Which of the crystals of three elements has the wanted maximum zone-centre phonon frequency without LO shift

Among 11 crystals of three elements, I looked for one with a maximum zone-centre phonon frequency without LO shift of 164.4 cm⁻¹, within 7.0 cm⁻¹. I calculated the maximum zone-centre phonon frequency without LO shift with PET-OMAD-S in UPET 0.3.1, one candidate at a time.

For all candidates the mean atomic mass was known beforehand, as listed here.

```
candidate,structure,mean atomic mass (u)
Cu2AgSn,Pmn2_1,88
HfNb2Si6,C222,59
InAuPd,half-Heusler,139
Ca2GaIn,Amm2,66
TiNbAl6,C2/m,38
CuAu5Sn6,P-3m1,147
CaAl2Si2,P-3m1,30
MgHgSe2,P-4m2,96
SiGe5N8,I-4,36
AlIn4As5,R3m,86
Mg5Se4S,I-4m2,47
```

I chose candidates using a trend from earlier results for crystals of three elements. Within this group, a higher mean atomic mass is mostly accompanied by a lower maximum zone-centre phonon frequency without LO shift.

1. The first candidate was Mg5Se4S. Its maximum zone-centre phonon frequency without LO shift came out as 349.2 cm⁻¹.
2. Too high. I picked Cu2AgSn next, with a higher mean atomic mass of 88 u, and obtained 192.8 cm⁻¹.
3. From a linear estimate through the last two results, the target lies near a mean atomic mass of 95 u. The closest remaining candidate is MgHgSe2, at 96 u. It gave 275.5 cm⁻¹.
4. Here MgHgSe2 went the wrong way, contrary to the rule of thumb. Clearly more than the mean atomic mass matters, and I went on from there. Since the result was too high, the next candidate needed a higher mean atomic mass. I chose InAuPd, with 139 u, and got 160.8 cm⁻¹.

This crystal is the one I was looking for, so the search ends here.